# Finding the strain along [100] under uniaxial stress that gives Hf2CoNi3Si4 (C222) a set density

The task: find the strain along [100] under uniaxial stress that gives Hf2CoNi3Si4 (C222) a density of 9.007 g/cm³, within 0.006 g/cm³. We calculate with PBEsol in VASP. Only a fixed set of settings is available: -3, -2, -1 and 0 %.

We begin with 0 %. This gives 8.885 g/cm³. Our current result is too low. Because stretching a crystal usually lowers its density, we choose −2 % next. That run gives 8.967 g/cm³. A straight line through the last two runs reaches the target at about −3.0 %. The nearest available setting is −3 %. It gives 9.010 g/cm³. This lies within the tolerance of the target, so the search ends.